Target volume per atom of Ta2Si (I4/mcm) and the corresponding pressure

At what pressure does Ta2Si (I4/mcm) have a volume per atom of 15.474 Å³, within 0.050 Å³? This is determined by calculation, using r2SCAN in the unnamed code. Runs are limited to 0, 4, 8, 12 and 16 GPa, and no intermediate settings are available.

We began at 0 GPa, which gives 16.009 Å³. It is known that pressure lowers the volume per atom. As the present value is too high, the next run uses 4 GPa, which returns 15.741 Å³. A straight line through the last two runs reaches the target at about 8.0 GPa. The nearest available setting is 8 GPa, which gives 15.493 Å³. This meets the target of 15.474 Å³ within tolerance. The search is complete after three runs.